## Finding the biaxial strain in the (001) plane that gives In2Au (antifluorite) the phonon-limited resistivity at 300 K we want

Suppose we want the phonon-limited resistivity at 300 K of In2Au (antifluorite) to be 6.99 μΩ cm, give or take 0.05 μΩ cm. What biaxial strain in the (001) plane is needed? Calculations with r2SCAN, using the unnamed code, will tell us. We are limited to a fixed set of settings here, namely -3, -2, -1 and 0 %, so no other values can be chosen.

Starting at 0 %, we obtain 7.75 μΩ cm. Our first run sat at one end of the range of settings, and the value it gave was too high. The only way forward is towards the other end, so we try -1 % next and obtain 7.51 μΩ cm. If we draw a straight line through the last two results, it meets the target at roughly -3.2 %. We therefore run at -3 %, the closest available setting, and get 6.89 μΩ cm. The target lies between the results at -3 % and -1 %, so we try -2 %, which lies between them. It gives 7.14 μΩ cm. Between the neighbouring settings -3 % and -2 %, the result passes the target of 6.99 μΩ cm, yet neither lands within the tolerance. The search therefore ends without a match. The nearest result is 6.89 μΩ cm, for -3 %, and interpolating in a straight line puts the target at about -2.6 %.